A sequence of runs with PBEsol in the unnamed plane-wave code is carried out to identify the share of Sb replaced by As at which the lattice parameter c of InSb (I-4m2) equals 3.1706 Å within 0.0070 Å. The settings considered here are restricted to 0, 25, 50, 75 and 100 %.

A first calculation at 100 % gives 3.0289 Å.
The first calculation used the setting at one end of the range and gave a value below the target. The search was accordingly restricted to the remaining side, where 50 % yielded 3.0822 Å.
The previous step fell short in the right direction. The next run is therefore made at 0 %, giving 3.1714 Å.
With this value, the target of 3.1706 Å is met within the tolerance, so the search was ended after three runs.
Interpolated between the calculated points, exactly 3.1706 Å would be obtained at approximately 0.4 %.